## Which of the crystals that contain lanthanum has the wanted Debye temperature

Problem: which of 13 crystals that contain lanthanum has a Debye temperature of 342 K, within 10 K? I calculate the Debye temperature with MACE-MPA-0 in MACE, one candidate at a time.

Below is the mean atomic mass of every candidate, known before the search.

```
candidate,structure,mean atomic mass (u)
La8Se7SO4,P1,88.0
LaB6,Pm-3m,29.1
CaLa2HfO6,P2_1/c,59.2
LaY2N3,P-3m1,59.8
LaAlGa2O6,R3,40.1
KLaHfO4,P4/nmm,60.1
La2Se2S,P-6m2,93.6
LaBiO4,C2/c,68.6
LaY5Nb2O14,C2/m,45.1
LaNbO4,P2/c,49.3
Sr2LaTaP4,C2/m,77.4
LaBiTeO2,I4mm,101.5
LaTiSO2,P4/mmm,50.2
```

Earlier results for crystals that contain lanthanum show that those with a higher mean atomic mass mostly have a lower Debye temperature. I use this to choose the next candidate.

First I calculate LaBiTeO2: 206 K.

Since that falls short, I pick Sr2LaTaP4, with the lower mean atomic mass of 77.4 u. Its result is 304 K.

I draw a straight line through the last two results. It meets the target at a mean atomic mass near 68.1 u, so I take LaBiO4, with 68.6 u, and get 339 K.

With this I have found the crystal for the target of 342 K after three runs.